## Tuning the band gap of LuYCl6 (single layer) by varying the biaxial strain in its plane

Using HSE06@PBE in GPAW, we searched for the biaxial strain in its plane at which LuYCl6 (single layer) has a band gap of 6.91 eV, within 0.01 eV. Structural relaxation had been done with PBEsol before these calculations. Only 0, +0.75, +1.5 and +3 % are available as settings for the runs.

At 0 %, the result is 6.83 eV. The result of the first run was too low. That run used a setting at the end of the range, so only one side was left to search. With +1.5 %, the value was 6.91 eV. This lies within the tolerance, which ends the search after two runs.